Using GPAW 26.7.0 at the LDA level, we search for the biaxial strain in the (11-20) plane at which AlP (wurtzite) attains a density of 2.432 g/cm³, to within 0.005 g/cm³. The search is restricted to the discrete settings -3.6, -2.4, -1.2 and 0 %.

Starting at 0 %, we obtain 2.396 g/cm³.

The result to date is too low. It is established that stretching a crystal usually lowers its density, so the search continues with -2.4 %, for which a value of 2.467 g/cm³ is obtained.

A straight line through the last two runs reaches the target at approximately -1.2 %. The nearest available setting, -1.2 %, gives 2.432 g/cm³.

The result agrees with 2.432 g/cm³ to within the tolerance, so the search ends here, after three runs in total.